Dependence of the minimum optical phonon frequency of SrF2 (fluorite) on pressure

For SrF2 (fluorite), the pressure is varied until the minimum optical phonon frequency lies within 4.00 cm⁻¹ of 255.35 cm⁻¹. The minimum optical phonon frequency at each setting is calculated with PBEsol in Quantum ESPRESSO 7.5. Runs are available only at 0, 3, 6 and 12 GPa.

The search starts at 0 GPa, where the value is 213.06 cm⁻¹.

The starting run, at the edge of the range, returned a value below the target. This leaves settings on a single side. The run with 6 GPa follows and yields 253.30 cm⁻¹. This is within the tolerance, and the search ends.